We seek a crystal with a band gap of 3.84 eV, within 0.20 eV, among 16 crystals that contain zinc. Each candidate is calculated in turn with optB88-vdW, using SIESTA 5.4.2. The geometries used here come from an earlier relaxation with PBEsol.

The following table gives the known mean atomic mass of each candidate.

\begin{tabular}{lrr}
\hline
candidate & structure & mean atomic mass (u) \\
\hline
ZnSnSb2 & I-42d & 107 \\
La2ZnSi2Pb & Imm2 & 101 \\
Ba2ZnHgO4 & P4/mmm & 76 \\
ZnAl2O4 & spinel & 26 \\
MgZnAl4O8 & F-43m & 23 \\
ZnSi2GeN4 & I-4 & 31 \\
MgZn2O3 & Cc & 34 \\
HfZnO3 & R3c & 58 \\
MgZnSi2O6 & Cm & 24 \\
Zn3CdO4 & R3m & 47 \\
Zn3HgSeS3 & P3m1 & 71 \\
LiMgMn3ZnO8 & R3m & 28 \\
ZnPt6Sn & Fm-3m & 169 \\
Zn3Cd3SeS5 & Cm & 64 \\
MgZn3Se2S2 & P3m1 & 55 \\
CaZnAg & C2/m & 71 \\
\hline
\end{tabular}

For crystals that contain zinc, the band gap has mostly decreased as the mean atomic mass increased in earlier results. The choice of the next candidate follows this pattern.

1. The calculation begins with MgZn2O3 and yields 1.80 eV.
2. The target lies above this value. The next crystal should have a lower mean atomic mass, and MgZnSi2O6, at 24 u, is chosen. Its result is 3.77 eV.

This is the crystal that was looked for. No further candidate needs to be examined.